**Selecting point defects in crystals that contain silicon by their change in volume per atom: a worked example**

Goal: among 9 point defects in crystals that contain silicon, find one whose change in volume per atom is 1.96 % within 0.20 %. Method: rev-vdW-DF2 calculations in CP2K, one candidate after another. From earlier calculations, the distance to the site's neighbours of every candidate is already known:

```
candidate   crystal structure                                                              defect  mean distance to neighbours (Å)
SiSe2                    Ibam                                                              10% Sn                             2.59
SrSiO3       cubic perovskite                                          Ag-doped, cell of 40 atoms                             2.62
Si2Ge3Sn               Pmn2_1                                          Al-doped, cell of 24 atoms                             2.49
Si7Ge3                    R3m                                          Sn-doped, cell of 30 atoms                             2.57
Si3C                    P-4m2  P-doped, +1.2% biaxial strain in the (001) plane, cell of 32 atoms                             2.27
TiSiGe                   Imm2                                                            11.1% Al                             2.80
W3MoSi4Ge4               I4mm                                                              25% In                             2.81
SiGe4                    R-3m                                          Bi-doped, cell of 30 atoms                             2.75
SiGe2Sn                  P3m1                                                              25% Bi                             2.85
```

The choice is guided by earlier results for point defects in crystals that contain silicon. In these, the crystals with a larger distance to the site's neighbours mostly also have a larger change in volume per atom.

Candidate 1 is Sn-doped Si7Ge3, with a calculated change in volume per atom of 1.67 %. This is too low, so the next candidate should have a larger distance to the site's neighbours. We take SiSe2 with 10% Sn, whose distance to the site's neighbours is 2.59 Å. It gives 1.98 %. This result is within the tolerance, so this is the crystal being sought.